Which of 13 crystals that contain indium has a formation energy of -0.221 eV/atom, within 0.050 eV/atom? The formation energy is calculated for one candidate at a time, with MACE-MPA-0 in MACE. Below, the mean nearest-neighbour distance of each candidate is given as found in earlier calculations.

| candidate | mean nearest-neighbour distance (Å) |
|---|---|
| ScAl2InN4 (Pm) | 1.959 |
| Ga2InBSb4 (P3m1) | 2.562 |
| MgInAgSe3 (Cm) | 2.601 |
| Al3In3AsP5 (Pmm2) | 2.446 |
| GaIn5As5N (Cm) | 2.458 |
| Na5In3O4 (C2/m) | 2.290 |
| Al2In2BiP3 (Pm) | 2.499 |
| Al3InSbAs3 (R3m) | 2.540 |
| InBi3Se2O4 (Amm2) | 2.468 |
| AlIn3Sb2P2 (Cmm2) | 2.560 |
| Al5In (P2/m) | 2.845 |
| In3AsPN (Pm) | 2.378 |
| Mg2AlIn3O8 (R-3m) | 2.027 |

Earlier results for crystals that contain indium show that those with a larger mean nearest-neighbour distance mostly have a higher formation energy. This guides the choice of candidates.

We start with Al3InSbAs3, which gives -0.321 eV/atom. The result lies below the target. The next candidate therefore has a larger mean nearest-neighbour distance: Ga2InBSb4, at 2.562 Å, which gives 0.123 eV/atom. Too high. A smaller mean nearest-neighbour distance should help, so AlIn3Sb2P2 (2.560 Å) comes next and yields -0.189 eV/atom. That matches the target of -0.221 eV/atom, so this is the crystal that was sought.